# The share of Sn replaced by Pb needed for a chosen Debye temperature in CoSn2 (I4/mcm)

For CoSn2 (I4/mcm), which share of Sn replaced by Pb brings the Debye temperature to 274 K, within 6 K? We calculate it with PBEsol, using the unnamed plane-wave code. The available runs are at 25, 50, 75 and 100 % only.

Starting from 25 %, we obtain 287 K. The first run used an end of the available range and gave a value above the target. Only settings on one side remain, so 50 % is run next. It gives 256 K. Between 25 % and 50 %, which are neighbours, the result passes through 274 K. Still, neither run is within the tolerance. We report 25 % as the closest, at 287 K. A straight line between the two points gives about 35 % for the target.